The question is which of 13 crystals that contain iridium has a volume per atom of 12.5 Å³, within 0.6 Å³. We calculate the volume per atom with PET-OMat-S+D3(BJ) in UPET 0.3.1, one candidate at a time. The mean atomic mass is already known for each candidate and is listed in the table below.

| candidate | structure | mean atomic mass (u) |
|---|---|---|
| Ir2Pb2O7 | Fd-3m | 83 |
| IrSbSe | Pca2_1 | 131 |
| Li4IrRuO6 | C2 | 35 |
| CoIrSi2 | P2_1 | 77 |
| TaIrTe4 | Pmn2_1 | 147 |
| TaIrS4 | Pmn2_1 | 84 |
| Hf2AgIrSn2 | R3m | 149 |
| IrSbTe | Pca2_1 | 147 |
| TiIrBr6 | C2 | 90 |
| TiAlIrRu | P4mm | 92 |
| IrAs2 | P2_1/c | 114 |
| TiIrBr6 | C2/c | 90 |
| IrSbS | Pca2_1 | 115 |

Within crystals that contain iridium, earlier results link a higher mean atomic mass to a larger volume per atom in most cases. This relation shapes the choice of candidates. We started with TaIrS4, which gives 18.6 Å³. Too high. We therefore moved to a lower mean atomic mass and took CoIrSi2, with 77 u. It yields 11.9 Å³. With this value inside the tolerance, the search is complete and this crystal is the answer.